Using the unnamed code with r2SCAN, we calculate the net spin moment per atom of 9 crystals that contain cobalt, one at a time, looking for a value of 0.8 μB within 0.1 μB. Structural relaxation was done beforehand, with PBEsol.

Earlier calculations give the density of states near the Fermi level of each candidate, as listed in the table below.

| candidate | DOS within 0.2 eV of the Fermi level (states/eV per atom) |
|---|---|
| In2Co3Cu3Bi2 (Pmm2) | 0.4 |
| Fe2CoNi2 (R-3m) | 0.8 |
| In2Co3Pd3Bi2 (Pmm2) | 0.6 |
| FeCo2 (P-6m2) | 1.0 |
| LaYCo2O6 (P-3m1) | 0.2 |
| BaCo2As2 (I4/mmm) | 0.6 |
| TaCo2Cu (P3m1) | 0.7 |
| MnCoIr (Imma) | 0.8 |
| CoNiCu4 (R-3m) | 0.5 |

In earlier results for crystals that contain cobalt, crystals with a higher density of states near the Fermi level have usually had a larger net spin moment per atom. The search makes use of this trend. First, CoNiCu4 is calculated, giving a net spin moment per atom of 0.4 μB. The result is below the target, so we move to a crystal with a higher density of states near the Fermi level. We choose In2Co3Pd3Bi2 (0.6 states/eV per atom), which gives 0.3 μB. Contrary to the rule of thumb, In2Co3Pd3Bi2 takes us further from the target. Clearly the density of states near the Fermi level does not decide everything, but we carry on. To bring the value up, we pick a crystal with a higher density of states near the Fermi level: Fe2CoNi2, at 0.8 states/eV per atom. This gives 1.7 μB. The last two results, joined by a straight line, point to a density of states near the Fermi level near 0.7 states/eV per atom. We therefore try TaCo2Cu (0.7 states/eV per atom), the nearest remaining candidate, and obtain 0.8 μB. This crystal meets the requirement, so no further candidates need to be checked.